I wanted one of 11 crystals that contain chromium with a bulk modulus of 251.46 GPa, within 7.00 GPa. The candidates were calculated one by one with PET-OMAD-S in UPET. From earlier calculations we already know the mean nearest-neighbour distance of every candidate:

| candidate | structure | mean nearest-neighbour distance (Å) |
|---|---|---|
| CrWO6 | P4/mbm | 1.8364 |
| VCr3 | Fm-3m | 2.4608 |
| Li6CrSiO8 | Pm | 1.7318 |
| CrW2O9 | P-3m1 | 1.8432 |
| CrW2O9 | Cmmm | 1.8488 |
| CrMo | CsCl type | 2.5842 |
| CrSi2 | P6_222 | 2.4538 |
| NaLiCrO4 | Cmcm | 1.7933 |
| Cr2MoO9 | Cmmm | 1.8035 |
| CrRe2MoO12 | I4/mmm | 1.8352 |
| VCr | CsCl type | 2.4899 |

The earlier results for crystals that contain chromium point to a trend: a larger mean nearest-neighbour distance mostly goes along with a higher bulk modulus. That's what guides the choice here.

1. I started with VCr3, which gives 229.14 GPa.
2. That's below the target. Next is CrMo, whose mean nearest-neighbour distance is larger at 2.5842 Å, and it gives 256.23 GPa.

It's within the tolerance, so this is the one. Total: two runs.